Which of 10 point defects in crystals that contain germanium has a gap between filled and empty levels of 3.453 eV, within 0.200 eV? To find out, we calculate the gap between filled and empty levels of one candidate after another with HSE06 in the unnamed plane-wave code.

The table below gives the change in volume per atom of the candidates, as obtained in earlier calculations.

```
candidate    crystal structure                      defect  change in volume (%)
ZnGeP2                   I-42d  Cd-doped, cell of 40 atoms                  1.15
ZnGeO3                     R3c  Si-doped, cell of 40 atoms                 -1.42
CuGe2As3                    Cc  Al-doped, cell of 36 atoms                  0.20
Ge2N2O                  Cmc2_1                     4.17% P                  1.16
GeN2                      Pa-3                     6.25% F                  1.92
MgGeO3                     R-3   S-doped, cell of 40 atoms                  3.92
CaTiGeO5                  C2/c   S-doped, cell of 32 atoms                  4.52
CuAgHgGeTe4                I-4  In-doped, cell of 32 atoms                  1.21
CdGeAs2                  I-42d  Zn-doped, cell of 40 atoms                 -1.02
Hg2SiGeP4                  I-4   C-doped, cell of 40 atoms                 -2.38
```

Earlier results for point defects in crystals that contain germanium show that those with a larger change in volume per atom mostly have a larger gap between filled and empty levels. This guides the choice of the next candidate.

The first candidate is In-doped CuAgHgGeTe4, and its gap between filled and empty levels comes out as 0.000 eV. Since the value is too low, the next candidate is S-doped CaTiGeO5, with a larger change in volume per atom of 4.52 %. Its result is 4.218 eV. From a linear estimate through the last two results, the target lies near a change in volume per atom of 3.92 %. The closest remaining candidate is S-doped MgGeO3, at 3.92 %, which gives 4.743 eV. Contrary to the rule of thumb, S-doped MgGeO3 lies further from the target than before. So the change in volume per atom does not decide alone, and we go on. Since the value is too high, the next candidate is GeN2 with 6.25% F, with a smaller change in volume per atom of 1.92 %. Its result is 3.554 eV. This is the crystal that was looked for, so the search ends here.